Choosing among crystals of space group P3m1 by their mean nearest-neighbour distances

We search 12 crystals of space group P3m1 for a mean nearest-neighbour distance of 2.625 Å, allowing 0.030 Å. The candidates are calculated one after another with PBE+D3(BJ), using VASP.

Each candidate's mean atomic mass is already available, as the table shows.

```
candidate    mean atomic mass (u)
SnBiF                      115.56
Ga8P3N5                     45.05
ZrHfTiS6                    56.66
Mg3ZnO4                     25.29
TaSn4SeS9                   68.22
GaIn3S4                     67.80
ZrReTeS3                    83.54
Ge5Se9S                     73.73
AlB2As3                     45.56
Hf3V2Te2Se8                101.62
NbBi2SbCl2                 117.25
Ta2W2Te3Se5                125.60
```

In crystals of space group P3m1, as earlier results show, the mean nearest-neighbour distance is mostly larger where the mean atomic mass is higher. This points to which candidate to take.

1. We begin with ZrReTeS3. Its mean nearest-neighbour distance comes out as 2.531 Å.
2. Too low. A higher mean atomic mass should help, so the next candidate is Hf3V2Te2Se8, with a mean atomic mass of 101.62 u. It gives 2.626 Å.

The search is therefore complete after two runs, and this crystal is the answer.